# Which of the crystals of three elements has the wanted band gap

Which of 11 crystals of three elements has a band gap of 6.046 eV, within 0.090 eV? The band gap is calculated with PBE0@PBE in GPAW 26.7.0, one candidate at a time. The crystal structures were relaxed beforehand with LDA. The mean atomic mass of every candidate is already known and is listed below.

| candidate | structure | mean atomic mass (u) |
|---|---|---|
| ZnSnO3 | R-3 | 46 |
| Al3InN4 | Pm-3m | 31 |
| NaNbO3 | R3c | 33 |
| Si2SnO6 | C2 | 30 |
| Li2TeO3 | Cc | 32 |
| MgCdTe2 | P3m1 | 98 |
| Si3SnO8 | C2 | 28 |
| LiNbO3 | R-3c | 30 |
| MgZnO2 | P4/mmm | 30 |
| SiGeO4 | P-42_1m | 27 |
| GaPO4 | P3_121 | 27 |

For crystals of three elements, earlier results show that mean atomic mass and band gap mostly move in opposite directions: a higher mean atomic mass usually means a smaller band gap. The choice follows from this.

For the first candidate, MgCdTe2, the calculation gives 2.928 eV. Too low. A lower mean atomic mass should help, so the next candidate is ZnSnO3, with a mean atomic mass of 46 u. It gives 4.162 eV. The value falls short of the target, which points to a crystal with a lower mean atomic mass. SiGeO4 has 27 u, and its calculation gives 6.044 eV. No further crystals need to be checked, since this one is within the tolerance of the target.